Tuning the Fermi velocity of MnCo2Si (Heusler) by biaxial strain in the (001) plane

For MnCo2Si (Heusler), we seek the biaxial strain in the (001) plane giving a Fermi velocity of 5.486 ×10⁵ m/s, with a tolerance of 0.010 ×10⁵ m/s, from r2SCAN calculations carried out in the unnamed plane-wave code. Calculations are available only at -2.4, -1.2, 0, +1.2 and +2.4 %.

The calculation at 0 %, the starting point, gives 5.684 ×10⁵ m/s. This is above the target, and a single run does not show which way to move, so a second run is made at -1.2 %. It gives 5.743 ×10⁵ m/s. The last step moved in the wrong direction, so the next run is at +1.2 %, on the other side. It gives 5.605 ×10⁵ m/s. Drawing a straight line through the last two results gives about +3.3 % for the target. At +2.4 %, the nearest setting available, the result is 5.481 ×10⁵ m/s. This result lies within the tolerance, which ends the search after four runs.

In order of execution, the runs are as follows.

```
strain (%)	mean Fermi velocity (×10⁵ m/s)
0	5.684
-1.2	5.743
1.2	5.605
2.4	5.481
```